Which of the 9 crystals that contain aluminium reaches a formation energy of −0.506 eV/atom, within 0.080 eV/atom? We answer this by calculating candidates one at a time with PBEsol in VASP 6.6.1. Earlier calculations already give the mean nearest-neighbour distance for every candidate. These values are collected here.

| candidate | mean nearest-neighbour distance (Å) |
|---|---|
| Sr2AlBiO6 (Fm-3m) | 2.101 |
| LaEuAl6Ru4 (P6/mmm) | 2.654 |
| Nb3AlC2 (P6_3/mmc) | 2.289 |
| Sc3AlInN5 (Cm) | 2.158 |
| Y2ScAl8InN12 (Cm) | 1.937 |
| AlBSb2 (Cm) | 2.285 |
| Al6WO12 (R-3) | 1.871 |
| Li2AlInSe4 (I-4) | 2.455 |
| Ti3Al2Mo3C4 (P3m1) | 2.206 |

Among crystals that contain aluminium, a larger mean nearest-neighbour distance has mostly gone together with a higher formation energy in earlier results. That trend helps decide which candidate to try next.

1. We started with Y2ScAl8InN12, which gives −1.416 eV/atom.
2. The result is below the target, which points to a crystal with a larger mean nearest-neighbour distance. Next is Sc3AlInN5 (2.158 Å), giving −1.413 eV/atom.
3. That is too low, so the next candidate should have a larger mean nearest-neighbour distance. We chose Li2AlInSe4, whose mean nearest-neighbour distance is 2.455 Å, and it gives −0.950 eV/atom.
4. Since the value is too low, we picked LaEuAl6Ru4, which has a larger mean nearest-neighbour distance of 2.654 Å. The result is −0.476 eV/atom.

This crystal is the one we were looking for, so the search stops here.